# Finding the share of Ag replaced by Cu that gives CdAg2I4 (I-42m) a chosen effective electron mass

The task is to find the share of Ag replaced by Cu at which CdAg2I4 (I-42m) has an effective electron mass of 0.33 mₑ, within 0.01 mₑ. Calculations with GFN1-xTB, run in tblite, provide the answer. The available runs cover 0, 25, 50, 75 and 100 % and nothing in between.

The search opens at 50 %, where the result is 0.43 mₑ. To see which way the value moves after a first result that is too high, we add a run at 0 % and obtain 0.55 mₑ. Treating the change between the last two runs as linear, we expect the target near 92 %. The run at 100 %, the nearest available, gives 0.33 mₑ. This result falls inside the tolerance, and the search stops here.